At which biaxial strain in the (010) plane does the in-plane stress of BN (Fmm2) reach 16.6 GPa, within 3.0 GPa? Calculations with LDA in VASP answer this. Runs are possible only at the following settings: -3, -1.5, +1.5 and +3 %.

At +3 % the result is 29.5 GPa. So far the result is too high, and because more stretching needs more tensile stress, the search moves to +1.5 %: 15.9 GPa. The result is within the tolerance, and the search stops.